We search 13 films with (010) faces for one with a maximum atomic spin moment of 3.7 μB, within 0.1 μB. Each candidate is calculated in turn with r2SCAN in the unnamed code. Structure relaxation had been done separately, with PBEsol.

From earlier calculations, the candidates have the following densities of states near the Fermi level.

```
candidate          crystal structure                    film  DOS within 0.2 eV of the Fermi level (states/eV per atom)
Nb2VWO8(010)                    Cmm2                   6.8 Å                                                       0.31
Mn2CoNiP2(010)                P2_1/m                   6.8 Å                                                       0.48
TiVO4(010)                        Pc                  13.7 Å                                                       0.16
ScMnNi2P2(010)                Pmc2_1                   6.9 Å                                                       0.58
Co2Pd4Si3(010)                  Amm2                  20.6 Å                                                       0.45
MnFeCo(010)                        –  8 Å, Mn at the surface                                                       0.71
TaCrN2(010)                       Cm                   4.1 Å                                                       0.53
Fe3Co2Ni5B10(010)                  –  7 Å, Co at the surface                                                       0.44
FeNiB(010)                      Ima2                   5.0 Å                                                       0.56
Mn2Fe2Co(010)                     Cm                   4.8 Å                                                       0.81
Fe2CoNi3B3(010)                    –  8 Å, Co at the surface                                                       0.48
Fe2Ni3PdB3(010)                    –  8 Å, Pd at the surface                                                       0.51
FeNiB2(010)                        –  7 Å, Fe at the surface                                                       0.39
```

Earlier results for films with (010) faces show that those with a higher density of states near the Fermi level mostly have a larger maximum atomic spin moment. This guides the choice of candidates. The search begins with FeNiB(010). Its calculated maximum atomic spin moment is 2.8 μB. We need a higher value, so we choose Mn2Fe2Co(010) with its higher density of states near the Fermi level of 0.81 states/eV per atom. It gives 3.6 μB. The search ends here, since this crystal is the one sought.